The task is to find the thickness of a film with (010) faces at which InAlN2 (Pna2_1) has a mean nearest-neighbour distance of 1.9357 Å, within 0.0020 Å, using PBEsol in GPAW. The choice is limited to 6.6, 10, 13.3 and 16.6 Å, since runs are possible only there.

A first run at 13.3 Å yields 1.9306 Å.

The value is too low. With one run the direction is unknown, so a second is made at 6.6 Å, giving 1.9017 Å.

Reversing direction, a run at 16.6 Å gives 1.9363 Å.

This is within the tolerance, so the search ends after three runs.